I ask at which pressure the bulk modulus of ScNi (CsCl type) reaches 135.1 GPa, within 2.0 GPa, and answer this with PBEsol calculations in VASP. For this question I was limited to 0, 4, 8 and 12 GPa.

I start at 0 GPa and obtain 118.9 GPa. I began at an extreme of the setting range and obtained a value below the target. That left settings on one side only, and I continued with 8 GPa, which yielded 150.5 GPa. Drawing a straight line through the two most recent results, I place the target at about 4.1 GPa. The calculation at 4 GPa, the closest setting available, yields 135.0 GPa. This matches the target of 135.1 GPa within the tolerance, so I stopped the search after three runs.